We calculate the mean nearest-neighbour distance of MgF2 (rutile) with PBE in Quantum ESPRESSO at several values of the share of Mg replaced by Ca until it equals 2.02 Å within 0.01 Å. Only the settings 0, 25, 50, 75 and 100 % are available for runs.

A first run at 50 % yields 2.05 Å. The value exceeds the target. A second run at 75 %, to find the direction, gives 2.13 Å. The last step led away from the target. The other side, at 25 %, gives 2.04 Å. Right direction, not far enough, so 0 % is next: 2.02 Å. The target of 2.02 Å is met within the tolerance, and the search stops here.